Matching a desired transverse speed of sound across crystals of space group P-43m

Which of 8 crystals of space group P-43m has a transverse speed of sound of 3.05 km/s, within 0.04 km/s? The transverse speed of sound is determined for one candidate at a time with SevenNet 0.13.0 using SevenNet-0.

Listed below is the known mean atomic mass of each candidate crystal.

```
candidate  mean atomic mass (u)
SiGe7                        67
Be4Te3O                      54
ZnCd3O4                      58
Ge3C5                        35
GaIn3P4                      67
GaIn3As4                     89
Ga3BP4                       43
GaIn3Sb4                    113
```

Earlier results for crystals of space group P-43m point to a common trend: where the mean atomic mass is higher, the transverse speed of sound is mostly lower. This relation guided the choice of candidates.

The search starts with SiGe7, for which the calculation gives 1.93 km/s.

The value lies below the target, which points to a candidate whose mean atomic mass is lower. For Ga3BP4, with 43 u, the result is 3.04 km/s.

As this result meets the target within the tolerance, this crystal is the one being looked for, and the search was complete after two runs.